**Finding the pressure at which Al2GaN3 (P4/nmm) reaches the wanted basal-plane lattice thermal conductivity at 300 K**

At what pressure does the basal-plane lattice thermal conductivity at 300 K of Al2GaN3 (P4/nmm) come to 37.40 W/(m K), within 1.00 W/(m K)? The runs below, done with r2SCAN in VASP 6.6.1, answer this. I should say that runs are possible at 0, 5, 10 and 20 GPa and at nothing in between.

Starting at 0 GPa, the result was 25.15 W/(m K). The first run was at one end of the available settings, and its result came out too low. That leaves only the settings on one side, so the next run used 10 GPa, which gives 36.83 W/(m K). With 36.83 W/(m K) at 10 GPa, the target is met. In all, this took two runs.